Steering Tl3AsSe3 (R3m) towards a target lattice parameter c through the pressure

The question is simple: for which pressure does the lattice parameter c of Tl3AsSe3 (R3m) come to 7.1259 Å, within a margin of 0.0100 Å? Calculations with r2SCAN in GPAW 26.7.0 supply the answer. Only certain settings are open to the calculations here, namely 0, 1, 2 and 3 GPa.

A first calculation at 0 GPa comes out at 7.2104 Å.

Because pressure usually shortens the lattice parameters, a value that is too high points towards 1 GPa. Running that setting yields 7.1213 Å.

Close enough to the target of 7.1259 Å, that result ends the search.